We search 10 crystals of two elements for a density of 10.720 g/cm³, within 0.300 g/cm³. Each candidate needs its own calculation. These use PBE in the unnamed plane-wave code.

Each candidate comes with a known mean atomic mass. Here are the values.

```
candidate            mean atomic mass (u)
Te2O (P4/nmm)                       90.40
YHf3 (Cu3Au type)                  156.09
Ag2Ir (I4/mmm)                     135.99
HfPt2 (fluorite)                   189.55
Y3W (Cu3Au type)                   112.64
CdMo (CsCl type)                   104.18
NaOs2 (CdI2 type)                  134.48
TaF (P4/mmm)                        99.97
Si2Ge (cubic Laves)                 42.93
ZnC (Immm)                          38.70
```

Earlier data on crystals of two elements help here. In these, the density is mostly higher where the mean atomic mass is higher. This tells us which candidate to try.

We start with CdMo. The result is 9.774 g/cm³.

We are below the target. Next is Y3W, with a higher mean atomic mass of 112.64 u. Its result is 7.236 g/cm³.

With Y3W, the result moved in the wrong direction. The rule of thumb failed here. Other factors besides the mean atomic mass must matter. The search goes on. We are below the target. Next is YHf3, with a higher mean atomic mass of 156.09 u. Its result is 10.709 g/cm³.

This crystal meets the tolerance. The search ends after three runs.